The question is at which biaxial strain in the (0001) plane the volume per atom of Ni5AuSn6 (R-3) reaches 17.350 Å³, within 0.020 Å³. Calculations with PBEsol in the unnamed plane-wave code answer it. Runs are available only at -2.25, -1.5, -0.75 and 0 %.

Run one is at −2.25 % and gives 17.245 Å³. The last result was too low. The next setting was chosen on the side indicated by a known effect. That effect is that stretching a crystal usually gives it more volume. With −1.5 %, the value is 17.353 Å³. The target of 17.350 Å³ is reached within the tolerance. The search ends here after two runs. The runs, interpolated, reach exactly 17.350 Å³ at about −1.521 %.